# Identifying, among crystals that contain tungsten, a crystal with a given Young's modulus

Among 11 crystals that contain tungsten, a crystal with a Young's modulus of 204 GPa, within 10 GPa, was sought by calculating the Young's modulus of one candidate after another with PET-MAD-S 1.6 in UPET. Earlier calculations give the formation energy for each candidate, as shown below.

```
candidate         formation energy (eV/atom)
Ta2NbWC4 (R3m)                       -0.4885
Al2W4CN (P-3m1)                      -0.0448
WMoSi3Ge (Pm)                        -0.2732
Nb2WMo3 (P3m1)                       -0.0416
VW2N3 (R32)                          -0.6442
ZrTi2WSi8 (Amm2)                     -0.4206
ZrHf2W3N6 (P3)                       -1.0678
TiAlCuW (F-43m)                       0.1184
Nb2W2CN (P4mm)                       -0.6075
TiWSn4 (Fdd2)                         0.0422
NbAl10W (P312)                       -0.2078
```

The choice was guided by earlier results for crystals that contain tungsten, in which a higher formation energy usually accompanied a lower Young's modulus.

The search begins with TiAlCuW, which gives 94 GPa. This is too low, so a crystal with a lower formation energy is taken next: NbAl10W, with a formation energy of -0.2078 eV/atom. It gives 166 GPa. A straight line through the last two results puts the target at a formation energy of about -0.3800 eV/atom. Of the remaining candidates, ZrTi2WSi8 comes closest with -0.4206 eV/atom, and it gives 212 GPa. Its result meets the target of 204 GPa within the tolerance, which identifies it as the crystal sought.